**A target minimum direct gap among crystals of three elements**

Among 11 crystals of three elements, one with a minimum direct gap of 0.93 eV is sought, within 0.10 eV. The minimum direct gap comes from PBE runs in Quantum ESPRESSO, one candidate after the other.

Known mean atomic mass of the candidates:

| candidate | mean atomic mass (u) |
|---|---|
| AlGaO3 (Cm) | 28.94 |
| AlGa4P5 (I-4) | 46.07 |
| PdPBr (P2_12_12_1) | 72.43 |
| ScAlN2 (Pmmn) | 24.99 |
| GeSn3O8 (Immm) | 46.40 |
| Na3PSe4 (P-42_1c) | 51.98 |
| Nb2Pd3S8 (Pbam) | 58.58 |
| Al3P2N (I-4m2) | 26.15 |
| NaYF4 (R-3m) | 31.31 |
| SiGe5N8 (F-43m) | 35.95 |
| ScPtSb (half-Heusler) | 120.60 |

Earlier results for crystals of three elements suggest that a higher mean atomic mass usually comes with a smaller minimum direct gap. The search uses this.

Starting with ScPtSb gives 0.64 eV. Below the target. PdPBr has a lower mean atomic mass, 72.43 u, and gives 0.32 eV. The result for PdPBr moved away from the target, against the rule of thumb. So the mean atomic mass is not all that counts. The search continues. Since the value is too low, Nb2Pd3S8 is tried next for its lower mean atomic mass of 58.58 u. It gives 0.88 eV. This crystal meets the target of 0.93 eV, and the search ends after three runs.